Biaxial strain in the (0001) plane as a route to a target in-plane stress in ZrHf3Mo8 (R3m)

At which biaxial strain in the (0001) plane does the in-plane stress of ZrHf3Mo8 (R3m) reach -1.6 GPa, within 0.4 GPa? Calculations with PET-OMAD-S in UPET answer this. Runs could be performed at -1.6, -0.8, +0.8 and +1.6 % and at no other settings.

To begin with, a run at +1.6 % gives 3.4 GPa. The value so far was too high. Since more stretching needs more tensile stress, the next run moved to +0.8 %, which gave 1.7 GPa.

On a straight line through the two latest results, the target falls at about -0.75 %, and the run at -0.8 %, the nearest available setting, gives -1.8 GPa. With -1.8 GPa at -0.8 %, the search ends after three runs.